### Screening crystals that contain cobalt by net spin moment per atom

Here the task is to find, among 10 crystals that contain cobalt, a crystal with a net spin moment per atom of 0.679 μB, within 0.050 μB. The net spin moment per atom is calculated in VASP with PBE, candidate by candidate. For each candidate the volume per atom is already known from earlier work of this kind and appears in the table that follows.

```
candidate,volume per atom (Å³)
Ca8Co3Rh2 (Pm-3m),24.88
SrCoCO2 (P4/mmm),11.91
Co3Cu (R-3m),11.14
YVCo3Si (P6/mmm),14.05
FeCo20Re2B6 (Fm-3m),9.80
CdCo2Hg3 (Cmmm),20.37
NbCo (CsCl type),14.61
LaCo3NiB (P6/mmm),12.95
SrCo3Ni2Sn (P6_3/mmc),15.17
Co4NiCu (Cm),11.04
```

Previous results for crystals that contain cobalt show volume per atom and net spin moment per atom mostly moving in opposite directions, those with a larger volume per atom having a smaller net spin moment per atom. This guides the selection.

The first candidate is Ca8Co3Rh2, whose net spin moment per atom comes out as 0.000 μB.

Too low a result calls for a smaller volume per atom. The choice falls on CdCo2Hg3, whose volume per atom is 20.37 Å³, and it gives 0.000 μB.

To raise the value, a crystal with a smaller volume per atom is needed. YVCo3Si, with 14.05 Å³, gives 0.000 μB.

The value falls short of the target, so the search moves to a smaller volume per atom, taking FeCo20Re2B6 (9.80 Å³). Its result is 0.681 μB.

The result agrees with 0.679 μB within the tolerance, which identifies this crystal as the one sought.